Setting the biaxial strain in its plane for a given band gap of Al5InTe3Se3 (single layer)

The band gap of Al5InTe3Se3 (single layer) is to be brought to 2.41 eV, within 0.03 eV, by choice of the biaxial strain in its plane. Runs at several settings are calculated with HSE06@PBE in GPAW 26.7.0. All structures had been relaxed beforehand, with r2SCAN. Only the settings 0, +1, +2 and +4 % can be used for the runs.

A first run at +2 % gives 2.13 eV. This lies below the target. To see which way to go, a second run is made at +1 %, which gives 2.27 eV. A straight line through the last two runs reaches the target at about 0.0 %. The nearest available setting, 0 %, gives 2.40 eV. This result is accepted, as it falls within the tolerance of the target. The search required three runs.